**Choice of the biaxial strain in the (11-20) plane for a prescribed density of Fe5Ni (R-3m)**

The target is a density of 6.811 g/cm³ ± 0.007 g/cm³ for Fe5Ni (R-3m). The biaxial strain in the (11-20) plane is varied and each setting is evaluated with PBE in the unnamed code. Calculations are available only at the following settings: -1.6, -0.8, 0, +0.8 and +1.6 %.

The first run, at +1.6 %, gives 6.734 g/cm³. The current value is too low. Since stretching a crystal usually lowers its density, the next run uses +0.8 % and gives 6.745 g/cm³. The last step moved toward the target but not far enough. The next run, at 0 %, gives 6.768 g/cm³. From a straight line through the last two runs, the target lies at about -1.50 %. The run at -1.6 %, the closest available setting, gives 6.832 g/cm³. The linear estimate is -1.08 %. The nearest setting, -0.8 %, is calculated next and gives 6.795 g/cm³. The search terminates with no qualifying setting. Between the neighbouring settings -1.6 % and -0.8 % the result crosses the target of 6.811 g/cm³, but both values miss it by more than the tolerance. -0.8 % comes closest with 6.795 g/cm³, and linear interpolation locates the target at roughly -1.15 %.